We are looking for a maximum zone-centre phonon frequency without LO shift of 367 cm⁻¹, within 20 cm⁻¹, among 12 crystals that contain titanium. The maximum zone-centre phonon frequency without LO shift is calculated for one crystal at a time, with MACE-MPA-0 in MACE. For every candidate the mean atomic mass is already known. Here it is:

```json
[
  {"candidate": "TiW (Cmmm)", "mean atomic mass (u)": 116},
  {"candidate": "La2TiVO6 (P4/mmm)", "mean atomic mass (u)": 47},
  {"candidate": "TiSn3S8 (R-3m)", "mean atomic mass (u)": 55},
  {"candidate": "TiTaNb2C4 (P3m1)", "mean atomic mass (u)": 58},
  {"candidate": "BaLaTiAlO6 (F-43m)", "mean atomic mass (u)": 45},
  {"candidate": "Sc2Ti2S7 (C2/m)", "mean atomic mass (u)": 37},
  {"candidate": "TiAl2W (Pmmm)", "mean atomic mass (u)": 71},
  {"candidate": "TiGa (P4/mmm)", "mean atomic mass (u)": 59},
  {"candidate": "TiAlAgTe4 (I-4)", "mean atomic mass (u)": 99},
  {"candidate": "Ba2TiSnO6 (P4mm)", "mean atomic mass (u)": 54},
  {"candidate": "TiCu (P3m1)", "mean atomic mass (u)": 56},
  {"candidate": "TiNbAl2Co8 (R3m)", "mean atomic mass (u)": 56}
]
```

To choose the next candidate, we use a trend from earlier results for crystals that contain titanium: where the mean atomic mass is higher, the maximum zone-centre phonon frequency without LO shift is mostly lower.

The first candidate is TiW. Its maximum zone-centre phonon frequency without LO shift comes out as 220 cm⁻¹. This is too low, so a crystal with a lower mean atomic mass is chosen next: TiAlAgTe4, with a mean atomic mass of 99 u. It gives 250 cm⁻¹. Since the result is too low, TiAl2W comes next. Its mean atomic mass of 71 u is lower. The calculation gives 360 cm⁻¹. This crystal meets the target, and we have found it after three runs.